This section determines the pressure at which the volume per atom of Ge5Te3Se2 (R-3m) equals 24.880 Å³ to within 0.040 Å³, using TPSS calculations in VASP 6.6.1. Only the settings 0, 0.5, 1, 1.5 and 2 GPa are accessible to the calculations.

At 1.5 GPa, the first calculation yields 24.478 Å³. The current value is too low. It is known that pressure lowers the volume per atom. The search therefore moves to 1 GPa, which yields 24.682 Å³. From a linear estimate based on the last two runs, the target lies at about 0.51 GPa. The next run is therefore made at 0.5 GPa, the nearest available setting, and gives 24.899 Å³. Since this is within the tolerance, the search terminates here, having required three runs.